## Adjusting biaxial strain in the (0001) plane to reach a specified Poisson's ratio in AlInO3 (R3m)

For AlInO3 (R3m), the biaxial strain in the (0001) plane is varied until the Poisson's ratio comes to 0.300, within 0.001. The calculations use PBEsol in Quantum ESPRESSO. No settings other than -2.4, -1.2, 0, +1.2 and +2.4 % can be run.

Starting at 0 % gives 0.305. Too high. To find the direction, a second run follows at +2.4 %, giving 0.297. A straight line through the last two runs reaches the target at about +1.5 %. The nearest available setting is +1.2 %, which gives 0.300. That meets the target of 0.300. Search complete.